For CsO (Immm), the strain along [001] under uniaxial stress is varied until the volume per atom reaches 25.71 Å³ within 0.03 Å³. Each run is a PBEsol calculation in VASP. At present, the runs are limited to 0, +1, +2 and +3 %.

A first calculation at 0 % yields 25.39 Å³.

It is known that stretching a crystal usually gives it more volume. With the current value too low, the next setting is +1 %, and it gives 25.52 Å³.

Drawing a straight line through the last two results puts the target near +2.5 %. The closest setting on offer, +2 %, gives 25.66 Å³.

The change went the right way and fell short, so the search continues to +3 %, where the result is 25.80 Å³.

Neither +2 % nor +3 % gives a result within the tolerance, even though these neighbouring settings enclose the target of 25.71 Å³. The better of the two is +2 %, at 25.66 Å³. A linear estimate between them puts the target at about +2.4 %.